The runs below search 13 crystals of space group R-3 for one whose band gap is 4.6 eV, allowing 0.2 eV either way. Each run covers one candidate and uses HSEsol in VASP. The calculations use structures that had first been relaxed with PBE. Below, the candidates are listed with their mean atomic mass, which did not need to be calculated for the search.

```
candidate,mean atomic mass (u)
Zr8O13,45
LaScB2O6,30
ScAlO3,24
YScB2O6,25
CaPtF6,44
TiZnO3,32
Ti8O13,28
CdSnO3,56
Hf8O13,78
MgTiO3,24
CaTiO3,27
La2HfPbO6,76
ZnPtF6,47
```

Within crystals of space group R-3, previous results show an opposite trend between the two properties: as the mean atomic mass increases, the band gap mostly decreases. The next candidate is chosen with this in mind.

The search starts with CaTiO3, whose band gap turns out to be 5.3 eV. The last result is too high, so a crystal with a higher mean atomic mass is next: TiZnO3, whose mean atomic mass is 32 u. It gives 4.7 eV. The search stops here, since this crystal is the one that was looked for.